# Target ionisation energy of MgSiO3 (R-3): search over thickness of a film with (0001) faces

For MgSiO3 (R-3), the thickness of a film with (0001) faces is to be found at which the ionisation energy equals 5.724 eV to within 0.030 eV. The question is answered by calculations with HSE06@PBE, using GPAW. The geometries were taken from an earlier relaxation with r2SCAN. No settings other than 4.6, 9.1, 13.7 and 18.3 Å were considered in the calculations.

First, a run at 18.3 Å is performed, giving 6.288 eV.

A value that was too high was obtained in the first run, which used one of the two extreme settings. The remaining candidates all lay on one side, and 9.1 Å was taken next. The result was 6.286 eV.

The last step did not go far enough, although in the right direction. The next run is made at 4.6 Å, yielding 5.735 eV.

The target 5.724 eV is thereby reached within the tolerance, and no further runs were made.